We searched 8 gold-doped crystals for a gap between filled and empty levels of 1.06 eV within 0.01 eV, calculating one candidate at a time with rev-vdW-DF2 in VASP.

Each candidate's change in volume per atom, from earlier calculations:

| candidate | crystal structure | defect | change in volume (%) |
|---|---|---|---|
| AgNO2 | Imm2 | Au-doped, cell of 32 atoms | 1.83 |
| HgS | P3_221 | Au-doped, cell of 24 atoms | −3.09 |
| GeSb2Te4 | R3m | Au-doped, cell of 28 atoms | −1.94 |
| MgZnCl4 | P-4m2 | Au-doped, cell of 24 atoms | −0.38 |
| HgPbS2 | R3m | Au-doped, cell of 28 atoms | −1.16 |
| SiSn2S4 | P2_1/c | Au-doped, cell of 28 atoms | 0.04 |
| PdPtSe4 | P2_1/c | Au-doped, cell of 24 atoms | 0.69 |
| SnCl2 | Pnma | Au-doped, cell of 24 atoms | 0.24 |

For gold-doped crystals, earlier results mostly pair a larger change in volume per atom with a larger gap between filled and empty levels, and this guides the search.

First up is Au-doped HgS: 0.00 eV. Since the value is too low, we pick Au-doped AgNO2 with its larger change in volume per atom (1.83 %) and obtain 1.06 eV. That is within tolerance. This crystal is the one looked for, and the search ends.